# Which of the crystals that contain aluminium has the wanted Young's modulus?

Which of 14 crystals that contain aluminium has a Young's modulus of 101.6 GPa, within 7.0 GPa? We calculate the Young's modulus with PBEsol in VASP, one candidate at a time.

The following table collects the formation energy of the candidates, as obtained in earlier calculations.

```
candidate    structure  formation energy (eV/atom)
Nb4AlSiN2        P-6m2                      -0.843
Al3GaAs2P2          Pm                      -0.452
Al3NiCuRu         P3m1                      -0.520
La3AlC           Pm-3m                      -0.170
VAlC2           P6_3mc                       0.160
Al5RhMo2        P4/mmm                      -0.234
AlInB3N5            Cm                      -0.743
AlIn3SbAsP2         Cm                      -0.187
Al3GaAu2         Pn-3m                      -0.404
AlNO4           P3_221                      -1.117
Al2InN3           P3m1                      -0.906
ScAl2Ni3         P-3m1                      -0.632
Al3BiAs2          Imm2                      -0.221
Sc3AlN           Pm-3m                      -1.169
```

The choice is guided by earlier results for crystals that contain aluminium, in which a higher formation energy mostly goes with a lower Young's modulus.

Al3GaAs2P2 is the first candidate. Its result is 110.7 GPa. The value is too high. Al3GaAu2, whose formation energy is higher at -0.404 eV/atom, comes next and gives 102.8 GPa. That is within the tolerance, so the search ends with this crystal.